Here the task was to find, among 13 crystals that contain nitrogen, a crystal with a band gap of 5.52 eV (tolerance 0.20 eV). We worked through them one by one with TASK calculations in GPAW. The structures we used had already been relaxed with r2SCAN, a different method from the one used here. The mean atomic mass of every candidate was already known and was listed as follows.

<table>
<tr><th>candidate</th><th>mean atomic mass (u)</th></tr>
<tr><td>ScInN2 (P-4m2)</td><td>46.9</td></tr>
<tr><td>InN (zinc blende)</td><td>64.4</td></tr>
<tr><td>In4PN3 (P6_3mc)</td><td>66.5</td></tr>
<tr><td>GaN (P4_2/mnm)</td><td>41.9</td></tr>
<tr><td>Sc2AlN3 (Immm)</td><td>26.5</td></tr>
<tr><td>ScN (zinc blende)</td><td>29.5</td></tr>
<tr><td>InN (wurtzite)</td><td>64.4</td></tr>
<tr><td>BN (zinc blende)</td><td>12.4</td></tr>
<tr><td>YSc2InN4 (P4mm)</td><td>43.7</td></tr>
<tr><td>AlIn2N3 (Immm)</td><td>49.8</td></tr>
<tr><td>YGaIn2N4 (Pm)</td><td>55.5</td></tr>
<tr><td>GaAl3N4 (P-4m2)</td><td>25.8</td></tr>
<tr><td>GaN (rock salt)</td><td>41.9</td></tr>
</table>

The choice was guided by earlier results for crystals that contain nitrogen, where those with a higher mean atomic mass mostly had a smaller band gap. We started with GaN (P4_2/mnm), which gave 3.17 eV. The value was too low. Next came BN, a crystal with a lower mean atomic mass (12.4 u), and it gave 5.42 eV. This was the crystal we wanted, so we stopped there.